You wanted to know what share of Ti replaced by Sn brings the volume per atom of HfTi3O8 (P3m1) to 27.51 Å³, give or take 0.20 Å³. I ran MACE-MPA-0 calculations in MACE to find out. The set-up only allows runs at 0, 33.3, 66.7 and 100 %, so I can't check any intermediate values.

The first run, at 66.7 %, gave 28.79 Å³. Too high, then, though from one point there's no telling which way to go. I therefore did a second run at 0 %, which came out at 26.32 Å³. Drawing a straight line through the last two results gives about 32 % for the target. The closest setting I could use was 33.3 %, and there the result was 27.57 Å³. That falls within the tolerance, so no further runs were needed.